Which of the crystals of space group P4mm has the wanted volume per atom

You want to know which of 8 crystals of space group P4mm comes to a volume per atom of 12.4 Å³, give or take 0.2 Å³. I work through them one at a time with revPBE in SIESTA. Here is the known mean atomic mass of every candidate.

| candidate | mean atomic mass (u) |
|---|---|
| PbTiO3 | 61 |
| Ti2ZnPt | 89 |
| Zr2ZnPt | 111 |
| WMoO6 | 47 |
| BaTiO3 | 47 |
| ZrTi2NbN4 | 42 |
| Hf2ZnPt | 154 |
| SrTiO3 | 37 |

Earlier results for crystals of space group P4mm show that those with a higher mean atomic mass mostly have a larger volume per atom, and I use that to guide the choice. First comes Hf2ZnPt. Its volume per atom is 18.6 Å³. Too high, so I move to a lower mean atomic mass. PbTiO3 has 61 u and comes out at 14.6 Å³. Since the result lies above the target, I pick SrTiO3, whose mean atomic mass is lower at 37 u. It gives 12.5 Å³. That is within the tolerance, so this is the crystal the search was for.